**Finding the biaxial strain in the (001) plane that gives ZnHgI4 (P-4m2) the wanted band gap**

At which biaxial strain in the (001) plane does the band gap of ZnHgI4 (P-4m2) reach 1.28 eV, within 0.01 eV? I ran LDA calculations in Quantum ESPRESSO 7.5 to find out. These runs start from structures that PBE+D3(BJ) had already relaxed. The runs are limited to the following settings: -2.4, -1.2, 0, +1.2 and +2.4 %.

The first calculation, at 0 %, gives 1.31 eV.

Above target. To see which way to go, the next run is at -2.4 %, with 1.34 eV.

The last two runs, joined by a straight line, hit the target at roughly +2.4 %. +2.4 % is the nearest setting I can use, and it gives 1.24 eV.

Since the target falls between 0 % and +2.4 %, I tried +1.2 % in between and got 1.28 eV.

Good enough. The search ends here, after four runs in total.

The table below lists every run so far, oldest first.

```
strain (%)  band gap (eV)
0                    1.31
-2.4                 1.34
2.4                  1.24
1.2                  1.28
```